We look for a surface energy of 2.154 J/m², within 0.060 J/m², among 10 films with (11-20) faces. The surface energy is calculated with r2SCAN in the unnamed code, one candidate at a time. First, the mean nearest-neighbour distance of every candidate. Earlier calculations give these values:

| candidate | crystal structure | film | mean nearest-neighbour distance (Å) |
|---|---|---|---|
| AlGaO3(11-20) | R-3 | 9.9 Å | 1.85 |
| TiB2(11-20) | P6/mmm | 10.6 Å | 1.94 |
| MgCdS2(11-20) | P3m1 | 6.1 Å | 2.42 |
| Ni2SbAs(11-20) | P-6m2 | 3.8 Å | 2.35 |
| GaInAsN(11-20) | R3m | 5.7 Å | 2.07 |
| Si3GeSnC3(11-20) | P3m1 | 6.7 Å | 1.93 |
| ZnCdO2(11-20) | P3m1 | 13.5 Å | 1.99 |
| Al2O3(11-20) | R-3c | 4.8 Å | 1.80 |
| MgHfIn2O6(11-20) | P-3m1 | 5.2 Å | 2.05 |
| Li2SnN2(11-20) | P-3m1 | 8.1 Å | 2.06 |

To choose, we use what earlier results show for films with (11-20) faces. Those with a larger mean nearest-neighbour distance mostly have a lower surface energy.

1. We begin with AlGaO3(11-20) and get 1.943 J/m².
2. That is too low. So next we pick a crystal with a smaller mean nearest-neighbour distance: Al2O3(11-20), at 1.80 Å. It gives 2.163 J/m².

That is close enough to 2.154 J/m². This crystal is the one we wanted.